### SiGe3 (P3m1): search over thickness of a hydrogen-capped film with (11-20) faces for a target minimum direct gap

Question for this entry: at which thickness of a hydrogen-capped film with (11-20) faces does the minimum direct gap of SiGe3 (P3m1) come to 2.2 eV (within 0.1 eV)? I answer it with PBEsol runs in VASP. The settings open to me are 5.9, 7.9, 9.9 and 11.9 Å, and nothing else.

Starting at 11.9 Å, I get 1.0 eV. My starting point was already at the end of the range, and the result there was too low. That leaves only one direction to go, so the next run was 7.9 Å, which gave 1.7 eV.

Closer, but not there yet. Going further in the same direction, 5.9 Å gives 2.2 eV. Close enough to 2.2 eV. Search done.

I list every run so far below, in the order in which it was made.

| thickness (Å) | minimum direct gap (eV) |
|---|---|
| 11.9 | 1.0 |
| 7.9 | 1.7 |
| 5.9 | 2.2 |